# Searching silicon-doped crystals for a wanted substitution energy

Among 11 silicon-doped crystals, the one with a substitution energy of 0.710 eV is to be found, to within 0.100 eV. The candidates are calculated one at a time in MACE 0.3.16 with MACE-MPA-0+D3(BJ).

For each candidate, the change in volume per atom has been calculated before. The values are as follows.

\begin{tabular}{lrrr}
\hline
candidate & crystal structure & defect & change in volume (\%) \\
\hline
AlGaIn2As4 & R3m & Si-doped, cell of 32 atoms & -0.61 \\
B12AsP & R3m & Si-doped, cell of 56 atoms & 1.39 \\
InAlSb2 & P-4m2 & Si-doped, −2.25\% biaxial strain in the (001) plane, cell of 32 atoms & -0.20 \\
MgGeP2 & Pna2\_1 & Si-doped, cell of 32 atoms & -0.68 \\
GaIn5As2N4 & P31m & Si-doped, cell of 36 atoms & -0.63 \\
Al4TeSe2S & P3m1 & Si-doped, +0.75\% biaxial strain in the (0001) plane, cell of 32 atoms & -0.57 \\
GaBP2 & P3m1 & Si-doped, cell of 36 atoms & -0.60 \\
TaAlO4 & I4\_1md & Si-doped, cell of 36 atoms & -1.29 \\
Al3Ga3Sb4As2 & Cm & Si-doped, cell of 24 atoms & -2.13 \\
InAlN2 & P3m1 & Si-doped, cell of 36 atoms & 4.41 \\
WS2 & P6\_3/mmc & Si-doped, cell of 24 atoms & 1.28 \\
\hline
\end{tabular}

For silicon-doped crystals, the change in volume per atom and the substitution energy have mostly risen together in earlier results: a larger change in volume per atom went with a higher substitution energy. The next candidate is chosen on this basis.

To begin with, the substitution energy of Si-doped TaAlO4 is calculated. It is 1.268 eV. The value is too high. The next candidate is therefore Si-doped Al3Ga3Sb4As2, whose change in volume per atom of -2.13 % is smaller, and 0.671 eV is found for it. Si-doped Al3Ga3Sb4As2 meets the target with 0.671 eV, after two runs.